Calculations with PBEsol in Quantum ESPRESSO are used to find the share of Ta replaced by Nb at which the band gap of Ta2O5 (Cmmm) equals 1.52 eV to within 0.03 eV. Runs can only be made at the following settings: 0, 25, 50, 75 and 100 %.

Run 1 at 50 %: 1.83 eV.

Since the value is too high and one run does not show the trend, the next run is at 100 %. Result: 1.52 eV. That meets the target of 1.52 eV within the set tolerance, so no further runs are needed.